The aim is to find the shear strain between [0001] and [11-20] that brings the mean nearest-neighbour distance of HfWN2 (P-6m2) to 2.1660 Å within 0.0030 Å. We calculate this with MACE-MPA-0 in MACE 0.3.16. We compute this quantity only at 0, +2.25, +4.5 and +6.75 %.

The first run, at +6.75 %, gives 2.1457 Å. Because the first run sits at an extreme setting and its value falls short of the target, every remaining candidate lies on one side. The next run uses +4.5 % and yields 2.1640 Å. The result meets the tolerance, and no further runs are needed.